We have 11 crystals that contain strontium. We want one with a formation energy of −2.545 eV/atom, give or take 0.040 eV/atom. Each candidate is calculated separately with rVV10 in the unnamed code. Earlier calculations already give the volume per atom for each candidate. The table shows them.

```
candidate           volume per atom (Å³)
Sr2HfTiO6 (Amm2)                  13.523
Sr2TaBiO6 (Pmm2)                  17.106
Sr2HfRuO6 (P4/mmm)                13.537
Sr3PbO4 (I4mm)                    17.959
SrSnO2 (P4mm)                     17.753
Sr2HfNbO6 (P4/mmm)                13.973
Sr2GeSnF8 (P4mm)                  15.412
Sr2TiSnO6 (P4/mmm)                13.118
SrZrSnPbO6 (F-43m)                14.352
SrSnO2 (Cmc2_1)                   17.550
Sr3PbO4 (Amm2)                    17.736
```

Among crystals that contain strontium, earlier results link the two properties. A larger volume per atom mostly comes with a higher formation energy. That guides the next choice. Take Sr2TaBiO6 first. It gives −2.612 eV/atom. The result is too low, so the next volume per atom should be larger. Sr3PbO4 (Amm2) has 17.736 Å³. It gives −2.550 eV/atom. This meets −2.545 eV/atom within the tolerance. So the search has found its crystal.